Find one of 15 crystals of space group P-6m2 that contain phosphorus whose Young's modulus is 129 GPa, within 10 GPa. You compute the candidates one after another using PET-OMat-S in UPET. For each candidate we already know the mean nearest-neighbour distance from previous calculations, as the table shows.

| candidate | mean nearest-neighbour distance (Å) |
|---|---|
| RbBa2PCl2 | 3.271 |
| Nb4BP2N | 2.339 |
| Ca2AgAuP2 | 2.718 |
| Cr2AsP | 2.446 |
| Fe2PI | 2.414 |
| Eu3BiP | 2.984 |
| ScTaSbP | 2.621 |
| LiMgCo12P8 | 2.266 |
| K6AsP | 3.360 |
| Ni2AsP | 2.375 |
| MgVAsP | 2.519 |
| Co2BiP | 2.400 |
| KBa2PCl2 | 3.216 |
| Ti2PI | 2.600 |
| TaNb2P3 | 2.548 |

For crystals of space group P-6m2 that contain phosphorus, previous calculations show that mean nearest-neighbour distance and Young's modulus mostly move in opposite directions. A larger mean nearest-neighbour distance thus points to a lower Young's modulus, and we choose accordingly. For MgVAsP, the first candidate, you obtain 101 GPa. To raise the value, you take Fe2PI, with a smaller mean nearest-neighbour distance (2.414 Å), and obtain 61 GPa. With Fe2PI, the value moves the wrong way. The mean nearest-neighbour distance does not tell the whole story, so you keep searching. Since the value falls short of the target, Nb4BP2N comes next, with a smaller mean nearest-neighbour distance of 2.339 Å. It gives 261 GPa. The last two points suggest, on a straight line, a mean nearest-neighbour distance of roughly 2.389 Å. Among the remaining crystals Co2BiP is closest, at 2.400 Å. Its result is 38 GPa. The result lies below the target. You move to a smaller mean nearest-neighbour distance and pick Ni2AsP (2.375 Å), which yields 131 GPa. That matches the target of 129 GPa, and the search ends after five runs.